What we set out to find was the strain along [100] under uniaxial stress that brought the band gap of Sb4Te3Se3 (Pm) to 0.249 eV within 0.007 eV, using PBE+D3(BJ) calculations in VASP. Only the settings -3, -2, -1 and 0 % are admissible for the calculations.

We started at 0 % and got 0.275 eV. That first run, at the outermost setting, gave a value that was too high. Nothing lay past it, so we went the other way to −2 %, and the result was 0.234 eV.

We drew a straight line through the last two points, which hit the target near −1.3 %. We ran at −1 %, the closest setting we had, and got 0.269 eV. So the search ended without a setting that hit 0.249 eV. The results for −2 % and −1 % sat on either side of it, and no setting lay between those two. Neither was within the tolerance. The nearer was −2 %, giving 0.234 eV. By linear interpolation the target would have been reached at about −1.6 %.